At which pressure does the lattice parameter a of B2AsN (P-4m2) come to 2.9733 Å, within 0.0020 Å? This is determined here with B3PW91 calculations carried out in VASP 6.6.1. Runs can be carried out only at 0, 2, 4 and 8 GPa, so the answer has to be found among these settings.

The initial run is made at 2 GPa and gives 2.9695 Å. Pressure usually shortens the lattice parameters, as is known from physics. With the current value too low, this fixes the side on which the next setting lies, and 0 GPa was therefore run. Its result was 2.9794 Å. Between the neighbouring settings 0 GPa and 2 GPa, the result passes through the target of 2.9733 Å, but neither setting itself lies within the tolerance. A straight line between their results suggests the target would be reached at about 1.2 GPa. The closest actual result is that of 2 GPa, namely 2.9695 Å.